## Selecting among films that contain lanthanum by ionisation energy

The aim is to find, among 11 films that contain lanthanum, one whose ionisation energy equals 5.342 eV within 0.080 eV. Candidates are calculated one at a time with PBEsol, using the unnamed plane-wave code. The mean nearest-neighbour distance of each candidate is known from earlier calculations and is listed below.

```json
[
  {"candidate": "LaBiO4(001)", "crystal structure": "C2/c", "film": "4.1 Å", "mean nearest-neighbour distance (Å)": 2.151},
  {"candidate": "KLaHf2O6(100)", "crystal structure": "I-42m", "film": "5.7 Å", "mean nearest-neighbour distance (Å)": 2.092},
  {"candidate": "LaSbO4(010)", "crystal structure": "Pbcn", "film": "19.4 Å", "mean nearest-neighbour distance (Å)": 2.036},
  {"candidate": "LaYO3(10-10)", "crystal structure": "R32", "film": "6.9 Å", "mean nearest-neighbour distance (Å)": 2.187},
  {"candidate": "La2SbTe3(100)", "crystal structure": "P4/nmm", "film": "8.8 Å", "mean nearest-neighbour distance (Å)": 3.088},
  {"candidate": "LaBiTe2O(110)", "crystal structure": "P4/nmm", "film": "8.5 Å", "mean nearest-neighbour distance (Å)": 2.630},
  {"candidate": "LaLuY2O6(11-20)", "crystal structure": "P3m1", "film": "5.5 Å", "mean nearest-neighbour distance (Å)": 2.167},
  {"candidate": "La2ScInO6(010)", "crystal structure": "P2_1/c", "film": "8.8 Å", "mean nearest-neighbour distance (Å)": 2.125},
  {"candidate": "LaTaSiGeO8(100)", "crystal structure": "I-4m2", "film": "10.4 Å", "mean nearest-neighbour distance (Å)": 1.780},
  {"candidate": "LaCoSi(100)", "crystal structure": "P4/nmm", "film": "4.0 Å", "mean nearest-neighbour distance (Å)": 2.274},
  {"candidate": "La2SeNF(110)", "crystal structure": "C2/m", "film": "15.1 Å", "mean nearest-neighbour distance (Å)": 2.445}
]
```

Earlier results for films that contain lanthanum link a larger mean nearest-neighbour distance to a lower ionisation energy in most cases, and the candidates are chosen accordingly. For LaYO3(10-10), the first candidate, the ionisation energy comes out as 4.432 eV. Being below the target, the result calls for a smaller mean nearest-neighbour distance. The next candidate, LaTaSiGeO8(100) at 1.780 Å, gives 6.935 eV. The linear estimate from the last two results places the target near a mean nearest-neighbour distance of 2.039 Å. The closest remaining candidate is LaSbO4(010), at 2.036 Å, which yields 5.321 eV. This matches the target of 5.342 eV, so the search ends with this crystal.